In this exercise, the share of Ca replaced by Sr is varied until the formation energy of Ca4Al6O13 (I-43m) lies within 0.0010 eV/atom of −3.0898 eV/atom. The formation energy is calculated with PBEsol in VASP 6.6.1. Runs can only be set up at the following settings: 0, 25, 50, 75 and 100 %.

We start at 75 % and obtain −3.0795 eV/atom. Next, to find out which way to move from a value that is too high, we run at 100 %: −3.0775 eV/atom. Since the last step went the wrong way, we go to 25 % instead and obtain −3.0896 eV/atom. Since this is within the tolerance, no further runs are needed. In total the search took three runs.